Goal: a band gap of 0.77 eV for Bi2Sb4Te3Se6 (single layer), within 0.02 eV, by choosing the biaxial strain in its plane. Method: PBE+D3(BJ), run in CP2K 2026.2. These calculations use structures that were relaxed with PBE. Only the settings -2.4, -1.2, 0, +1.2 and +2.4 % are open to us.

The starting point is -1.2 %. There the value is 0.85 eV.
The value lies above the target. One point does not fix the direction. So we try 0 % next, which gives 0.76 eV.
The target was 0.77 eV. This result lies within the tolerance, so we stop after two runs.
Exactly 0.77 eV would correspond to about -0.13 %, interpolated between the runs.